**Finding the biaxial strain in the (0001) plane that gives MnSnO3 (R-3) a chosen mean nearest-neighbour distance**

For MnSnO3 (R-3), a mean nearest-neighbour distance of 2.1008 Å is targeted, with a tolerance of 0.0030 Å. The biaxial strain in the (0001) plane is varied, and each setting is calculated with MACE-MPA-0 in MACE 0.3.16. Only the settings -3, -1.5, 0, +1.5 and +3 % are accessible in the calculations.

The search begins at 0 %, which gives 2.0915 Å.

The value obtained so far was too low. It is known that stretching a crystal usually moves its atoms apart. The next run therefore used +1.5 %, on the side this points to. It gave 2.1062 Å.

The target of 2.1008 Å lies between the results for 0 % and +1.5 %. These two settings are neighbours among those available. Neither result lies within the tolerance. The closer of the two is +1.5 %, with 2.1062 Å. A straight line between the two results reaches the target at about +0.9 %.